**Selecting among crystals of three elements by elastic constant C33**

This section searches 9 crystals of three elements for an elastic constant C33 of 132.7 GPa, with a tolerance of 10.0 GPa. The calculations use PBEsol in the unnamed code and proceed candidate by candidate.

The mean nearest-neighbour distance of each candidate has been calculated before. The table that follows reports these results.

```
candidate            mean nearest-neighbour distance (Å)
Al4CuIr5 (P4/mmm)                                  2.553
Ta2Al3Rh (P6_3/mmc)                                2.606
K2Na3I5 (I4/mmm)                                   3.207
TaAl3Ru2 (P4mm)                                    2.573
TaCuIr2 (P4/mmm)                                   2.679
ThAl8Pd4 (I4/mmm)                                  2.662
VMoC2 (R-3m)                                       2.096
NaSbSe2 (R-3m)                                     2.906
NiAgSn2 (P-3m1)                                    2.621
```

Among crystals of three elements, a larger mean nearest-neighbour distance has in earlier results mostly gone together with a lower elastic constant C33. The search draws on this tendency.

Starting with TaCuIr2, we obtain 423.9 GPa. This is too high, so a crystal with a larger mean nearest-neighbour distance comes next. It is K2Na3I5, with a mean nearest-neighbour distance of 3.207 Å, and it gives 33.6 GPa. This is too low, so a crystal with a smaller mean nearest-neighbour distance comes next. It is NaSbSe2, with a mean nearest-neighbour distance of 2.906 Å, and it gives 53.3 GPa. After three runs, the search has not found the wanted crystal. The results and the guiding rule place its mean nearest-neighbour distance between 2.679 Å and 2.906 Å, with 132.7 GPa as the aim. No untried candidate falls in this interval. The nearest value came from NaSbSe2, with 53.3 GPa.